## MgZnO2 (Pmn2_1): finding the thickness of a film with (100) faces that gives the wanted band gap

To find the thickness of a film with (100) faces at which the band gap of MgZnO2 (Pmn2_1) comes to 2.325 eV, give or take 0.007 eV, I did a series of PBE+D3(BJ) runs in SIESTA. All structures come from an earlier relaxation with PBE. Runs are possible at 5, 6.6, 8.3 and 9.9 Å and at no other settings.

At 5 Å the result is 2.340 eV.
The next run uses 6.6 Å and gives 2.323 eV. I chose it because the first run, made at the extreme setting, gave a result that was too high, so only settings on one side were left.
That is within the tolerance, so the search ends here.